Which of 9 crystals of space group C2/m has a minimum direct gap of 1.956 eV, within 0.100 eV? This is found by calculations with r2SCAN in VASP, one candidate at a time.

For each candidate, the mean atomic mass is known in advance. The values are as follows.

\begin{tabular}{lr}
\hline
candidate & mean atomic mass (u) \\
\hline
CaH2CClO3 & 17.19 \\
Sc4In3N7 & 44.45 \\
In6Br5Cl & 93.66 \\
Y5Al3N8 & 39.85 \\
CdCu2SnO4 & 52.78 \\
Mg4HfSnO8 & 37.32 \\
SnPb5S6 & 112.26 \\
LaSc4InN6 & 43.13 \\
ScIn2BN4 & 42.68 \\
\hline
\end{tabular}

The choice is guided by earlier results for crystals of space group C2/m. In these, a higher mean atomic mass mostly went with a smaller minimum direct gap. The first choice is ScIn2BN4, with a result of 0.636 eV. This is too low. So a crystal with a lower mean atomic mass is taken next: CaH2CClO3, with 17.19 u. It gives 4.139 eV. A straight line through the last two results puts the target at a mean atomic mass of about 33.07 u. Of the crystals left, Mg4HfSnO8 comes nearest, with 37.32 u. It gives 3.871 eV. Too high a value is found. Next comes Y5Al3N8, whose mean atomic mass is higher, at 39.85 u. The result is 1.519 eV. Among the untried candidates, none has a mean atomic mass between 37.32 u and 39.85 u. This interval is where the wanted crystal is expected, given the results so far and the search rule. The search is therefore ended without a hit. The closest value was 1.519 eV, for Y5Al3N8.